Among 11 crystals that contain cobalt, one with a Debye temperature of 227.10 K within 10.00 K is sought. SevenNet-l3i5 calculations in SevenNet 0.13.0, one candidate at a time. Candidates and their known mean atomic mass:

| candidate | structure | mean atomic mass (u) |
|---|---|---|
| TiAl6Co6 | P6/mmm | 43.3 |
| Nb3Co3Si2Ge | P-6 | 64.9 |
| TaCoIr | Imma | 144.0 |
| Co5Cu | C2/m | 59.7 |
| Co5Ni | P2/m | 58.9 |
| CoAu2Rh | C2/m | 138.9 |
| Cr3FeCoMoB4 | Pm | 41.0 |
| CoNi2RuB4 | Pm | 40.1 |
| MnCo4Ni3 | P-4m2 | 58.3 |
| CoNiB | Ima2 | 42.8 |
| CoCu2 | I4/mmm | 62.0 |

Previous results for crystals that contain cobalt mostly pair a higher mean atomic mass with a lower Debye temperature, and candidates are chosen accordingly.

Nb3Co3Si2Ge first. Its Debye temperature comes out as 423.84 K.

The result is too high, which points to a higher mean atomic mass. The next candidate is therefore CoAu2Rh, with a mean atomic mass of 138.9 u, and it gives 220.66 K.

Match found after two runs: this crystal meets 227.10 K within tolerance.